Tuning the minimum direct gap of CaPbF4 (R-3m) by adjusting the biaxial strain in the (0001) plane

The question is simple: for which biaxial strain in the (0001) plane does the minimum direct gap of CaPbF4 (R-3m) come to 6.235 eV, within a margin of 0.006 eV? Calculations with HSE06@PBE in GPAW supply the answer. Each structure had first been relaxed with PBEsol, a separate method from that used for the calculations themselves. Any answer has to come from a short list, since runs are available at -2, -1, 0, +1 and +2 % and nowhere in between.

The first run, at -1 %, gives 6.184 eV.
The result lies below the target. To learn which way to move, we need a second point, so the next run is at 0 %. It comes out at 6.214 eV.
A linear estimate from the last two runs points to roughly +0.7 %, so the next run is at +1 %, the nearest available, giving 6.235 eV.
The result is within the tolerance, so the search finishes after three runs.

Below, the runs are listed one by one, in the same order as they were performed.

| strain (%) | minimum direct gap (eV) |
|---|---|
| -1 | 6.184 |
| 0 | 6.214 |
| 1 | 6.235 |